### Matching a target maximum gap near the Fermi level within point defects in crystals that contain nitrogen

Which of 12 point defects in crystals that contain nitrogen reaches a maximum gap near the Fermi level of 1.436 eV? A deviation of up to 0.070 eV is accepted. The candidates are calculated one after the other, using PBEsol in Quantum ESPRESSO.

For each candidate, the change in volume per atom was calculated earlier. The table below collects these values.

```
candidate	crystal structure	defect	change in volume (%)
ScAl3N4	P3m1	Cd-doped, cell of 32 atoms	2.808
YScInN3	C2/m	16.7% Cd	0.310
ScAl7N8	Cm	7.14% Hg	3.190
YSc2InN4	R-3m	6.25% C	0.701
ScN	P6_3/mmc	Ga-doped, cell of 32 atoms	-0.983
Sc2GaN3	P-3m1	Zr-doped, cell of 24 atoms	0.600
Y3Sc3InN7	R3m	Ga-doped, cell of 42 atoms	-0.466
Zr2SN2	P6_3/mmc	Cl-doped, cell of 30 atoms	0.967
Si3Sn3N8	Pm	Al-doped, cell of 28 atoms	2.131
Sc4Ga2InN7	I4mm	7.14% O	0.369
GaAl3N4	Pm-3m	C-doped, cell of 32 atoms	0.999
Al2GaN3	I4/mmm	S-doped, cell of 30 atoms	6.378
```

The choice of candidates relies on earlier results for point defects in crystals that contain nitrogen. There, the maximum gap near the Fermi level mostly rises with the change in volume per atom. Those with a larger change in volume per atom mostly have a larger maximum gap near the Fermi level.

The first calculation is for Sc4Ga2InN7 with 7.14% O. The result is 0.491 eV.

The result falls short. The search moves to a larger change in volume per atom. The candidate is Cd-doped ScAl3N4, at 2.808 %. The result is 2.352 eV.

By a straight line through the last two points, the target needs a change in volume per atom of about 1.608 %. Of the remaining crystals, Al-doped Si3Sn3N8 is closest with 2.131 %. It yields 1.470 eV.

The tolerance is met. This crystal is the result of the search.